**Searching crystals of three elements for a target mean nearest-neighbour distance**

This part records a search among 8 crystals of three elements for a mean nearest-neighbour distance of 2.15 Å, within 0.03 Å. Each candidate was calculated on its own with RPBE in SIESTA.

The mean atomic mass of each candidate was already known. I list it below.

\begin{tabular}{lrr}
\hline
candidate & structure & mean atomic mass (u) \\
\hline
Hg4TeS3 & P-4m2 & 128.27 \\
TaAl2Rh & P4/mmm & 84.46 \\
ZnSeO4 & Cmcm & 34.72 \\
TaMoN2 & P6\_3/mmc & 76.23 \\
ZrSi2O6 & C222 & 27.04 \\
MgZnO2 & P4/mmm & 30.42 \\
HfTi2N3 & C2/m & 52.71 \\
CaTiO3 & I4/mcm & 27.19 \\
\hline
\end{tabular}

The choice of candidates follows earlier results for crystals of three elements: there, those whose mean atomic mass is higher mostly have a mean nearest-neighbour distance that is larger as well.

The search began with TaMoN2, which gave a mean nearest-neighbour distance of 2.21 Å.

Too high. I picked HfTi2N3 next, with a lower mean atomic mass of 52.71 u, and obtained 2.17 Å.

The value is close enough to 2.15 Å, so this crystal is the one I wanted, found after two runs.